Tuning the density of GaBP2 (P3m1) through the biaxial strain in the (0001) plane

I looked for the biaxial strain in the (0001) plane at which GaBP2 (P3m1) has a density of 3.88 g/cm³, within 0.01 g/cm³. The runs used PBEsol in Quantum ESPRESSO. We can only run it at -1.6, -0.8, 0, +0.8 and +1.6 %.

At 0 %, the result was 3.80 g/cm³.
We are too low at this point. It is known that stretching a crystal usually lowers its density. That points to -1.6 %, which gives 3.91 g/cm³.
A straight line through the last two runs reaches the target at about -1.16 %. The nearest available setting is -0.8 %. It gave 3.86 g/cm³.
The search ends without a match. The target of 3.88 g/cm³ lies between the results for -1.6 % and -0.8 %, which are neighbouring settings. Both miss the tolerance. -0.8 % comes closest, with 3.86 g/cm³. A line between the two points gives about -1.12 %.